### Matching a target substitution energy within indium-doped crystals

Question: which of 11 indium-doped crystals has a substitution energy of 0.474 eV, within 0.080 eV? The substitution energy is calculated with PBE in VASP, one candidate at a time. From earlier calculations, the candidates have the following distances to the site's neighbours:

```
candidate,crystal structure,defect,mean distance to neighbours (Å)
SnSe2O6,Pa-3,"In-doped, cell of 36 atoms",2.1745
MgZnO2,Ama2,"In-doped, cell of 32 atoms",2.1278
AlNi,CsCl type,"In-doped, cell of 32 atoms",2.6068
SiGeSn,P3m1,"In-doped, cell of 24 atoms",2.7255
LaNi2SiSn,I4mm,"In-doped, cell of 25 atoms",2.7442
Mg2Al3GaO8,C2/m,"In-doped, cell of 28 atoms",2.1735
LiPd3,Cu3Au type,"In-doped, cell of 32 atoms",2.8046
VZn3,Cu3Au type,"In-doped, cell of 32 atoms",2.7821
CaBe2Ge2,P4/nmm,"In-doped, cell of 30 atoms",2.5251
Au4PbBi,I-4m2,"In-doped, −0.8% biaxial strain in the (001) plane, cell of 24 atoms",3.3657
MgAl,R-3m,"In-doped, cell of 32 atoms",3.1086
```

For indium-doped crystals, earlier results suggest that the substitution energy is mostly lower where the distance to the site's neighbours is larger, so the choice follows the distance to the site's neighbours.

Starting with In-doped SiGeSn, the calculated substitution energy is 0.605 eV. The result is too high. Next comes In-doped LaNi2SiSn, whose distance to the site's neighbours is larger (2.7442 Å). It gives 0.502 eV. This crystal fits the target, so the search stops here.